### Finding the strain along [001] under uniaxial stress that gives RbNbO3 (Amm2) a chosen band gap

This part searches for a value of the strain along [001] under uniaxial stress that brings the band gap of RbNbO3 (Amm2) to 3.83 eV. Results within 0.03 eV count as a match. The method is G0W0@PBE, and the program is VASP 6.6.1. The atomic positions and cells were relaxed with PBEsol beforehand. The calculations can only be done at -2.4, -1.2, 0, +1.2 and +2.4 %.

I started at 0 %. This gives 3.54 eV. This value is too low. One run does not show which way to go. So a second run is made at +2.4 %. It gives 3.85 eV. This value is close enough to 3.83 eV. No further runs are needed.